CrReS6 (P4/m): setting the lattice parameter c by pressure

We look for the pressure that gives CrReS6 (P4/m) a lattice parameter c of 4.40 Å, to within 0.01 Å. Each run is an r2SCAN calculation in the unnamed code. For this search, the available settings are 0, 5, 10 and 20 GPa. Values in between cannot be calculated.

We start at 0 GPa. The result is 4.49 Å. Our value is too high. Because pressure usually shortens the lattice parameters, the search moves toward 5 GPa. That run gives 4.44 Å. Next comes a linear estimate. The last two runs point to about 9.0 GPa. At 10 GPa, the closest setting, the result is 4.39 Å. The result matches 4.40 Å within the tolerance. We stop here.